Among 11 crystals of space group R3, which one comes to a band gap of 1.7 eV, within 0.1 eV? To find out, r2SCAN calculations are run in VASP, one crystal at a time.

The formation energy of each candidate is known from earlier calculations:

| candidate | formation energy (eV/atom) |
|---|---|
| Pd4SeS7 | -0.281 |
| Co3PdSi4 | -0.390 |
| KLiTa2O6 | -2.907 |
| Ag6AsPO6 | -0.819 |
| Ga5InN6 | -0.562 |
| CaCdSn2O6 | -2.096 |
| Ga3AsN2 | -0.285 |
| LaLuScAlO6 | -3.570 |
| Ru4SiC3 | 0.384 |
| Li7BiO6 | -1.867 |
| ScAlSnPbO6 | -2.515 |

Among crystals of space group R3, a higher formation energy has mostly gone with a smaller band gap in earlier results. The search uses this to pick candidates. The first candidate is Ga3AsN2, with a band gap of 0.0 eV. The value falls short, so the next choice is Li7BiO6, with a lower formation energy of -1.867 eV/atom. It comes out at 2.7 eV. Through the last two results a straight line suggests a formation energy near -1.281 eV/atom. Ag6AsPO6, at -0.819 eV/atom, is the nearest of the remaining candidates and gives 1.7 eV. That matches the target 1.7 eV within the tolerance, and the search ends after three runs.